The aim is the pressure giving LiI (rock salt) a mean nearest-neighbour distance of 2.890 Å, within 0.009 Å, found by PBE calculations in Quantum ESPRESSO 7.5. The computed data cover only the settings 0, 1.5, 3 and 6 GPa.

Initially, at 1.5 GPa, the value is 2.945 Å. The result is too high, and because pressure usually brings the atoms closer together, the correction points toward 6 GPa. The run there gives 2.820 Å. A linear estimate places the target at about 3.5 GPa. The run at the nearest setting, 3 GPa, yields 2.895 Å. This meets the target within the tolerance and concludes the search.